Ge3Sn (P-4m2): finding the biaxial strain in the (100) plane that gives the wanted volume per atom

I wanted the biaxial strain in the (100) plane at which Ge3Sn (P-4m2) has a volume per atom of 25.83 Å³, to within 0.07 Å³. To find it, I ran PET-OMAD-S in UPET 0.3.1. I have -1, 0, +1 and +2 % to choose from when setting up runs, and nothing in between.

At +2 % the result is 26.33 Å³.
The result so far is too high. Since stretching a crystal usually gives it more volume, I moved to 0 %, which gives 25.63 Å³.
The linear estimate from the last two points is about +0.6 %. I ran the closest available setting, +1 %, and got 25.97 Å³.
The search ends without a match. The target of 25.83 Å³ lies between the results for 0 % and +1 %, which are neighbouring settings, but neither is within the tolerance. The closest is +1 %, with 25.97 Å³. A straight line between the two results reaches the target at about +0.6 %.